At which pressure does HfSnPb2O6 (P4/mmm) have a lattice parameter c of 8.0847 Å, within 0.0070 Å? The calculations below, done with PBE in GPAW 26.7.0, answer this. We can only run the calculations at 0, 2.5, 5 and 10 GPa.

I started at 0 GPa, which gives 8.2316 Å. The value so far is too high. Since pressure usually shortens the lattice parameters, the next run was 5 GPa, which gave 8.1535 Å. A linear estimate through the last two runs gives about 9.4 GPa. 10 GPa is the nearest setting there, with 8.0848 Å. This lies within the tolerance of the target, which ends the search.

The runs above, in the order they were done:

| pressure (GPa) | c (Å) |
|---|---|
| 0 | 8.2316 |
| 5 | 8.1535 |
| 10 | 8.0848 |